The question is which of 12 crystals that contain cobalt has a volume per atom of 7.87 Å³. A tolerance of 0.30 Å³ is allowed. Each candidate is calculated one at a time with PBE in the unnamed code. Below, each candidate appears with its known mean atomic mass.

| candidate | structure | mean atomic mass (u) |
|---|---|---|
| FeCoB2 | Pbcm | 34.10 |
| CoPtSi | P3m1 | 94.03 |
| TiAl2CoNi2 | Amm2 | 46.36 |
| CaCoAgAs2 | I-4m2 | 71.34 |
| CoWSi2 | P4/mmm | 74.74 |
| ScCoO3 | R-3c | 30.38 |
| CoCu | P2/m | 61.24 |
| CoF3 | R-3c | 28.98 |
| CoAgSi2 | Pmn2_1 | 55.74 |
| CoH | rock salt | 29.97 |
| Fe6Co6NiPt | P4mm | 67.32 |
| Co3PtSiGe3 | Pm | 77.23 |

For crystals that contain cobalt, mean atomic masses and volumes per atom mostly rise together in earlier results. So a higher mean atomic mass points to a larger volume per atom. The choice follows this rule.

1. The first calculation is for CoPtSi. It yields 13.37 Å³.
2. The result lies above the target. So we move to a lower mean atomic mass. CoCu, with 61.24 u, gives 11.45 Å³.
3. The value is too high. We choose FeCoB2, whose mean atomic mass is lower, at 34.10 u. It returns 7.87 Å³.

This crystal meets the target of 7.87 Å³. The search stops here.